**Selecting from crystals that contain nitrogen by band gap**

Of 10 crystals that contain nitrogen, one was sought with a band gap of 5.56 eV, within 0.09 eV. The band gap was calculated candidate by candidate, using SCAN in GPAW 26.7.0. Before these runs, the structures had been relaxed using PBEsol. The table gives the known mean atomic mass of every candidate.

```
candidate  structure  mean atomic mass (u)
YScAl2N4        Pmm2                  30.5
InAlN2            Pm                  42.5
Hf3CN            R-3                 112.3
HfNbWN3         Imm2                  82.9
AlIn2SbN2       P3m1                  67.7
Sr2HN           R-3m                  47.6
YN         rock salt                  51.5
Si2N2O        Cmc2_1                  20.0
ZnGeN2           R3m                  41.5
ScInN2          P3m1                  46.9
```

Among crystals that contain nitrogen, a higher mean atomic mass had mostly gone with a smaller band gap in earlier results. The search was steered by this. First candidate: HfNbWN3. Its band gap came out as 0.00 eV. Below target, so the search went to Si2N2O, whose mean atomic mass of 20.0 u is lower. Result: 5.54 eV. Its result lay within the tolerance, so this was the crystal looked for. The search ended after two runs.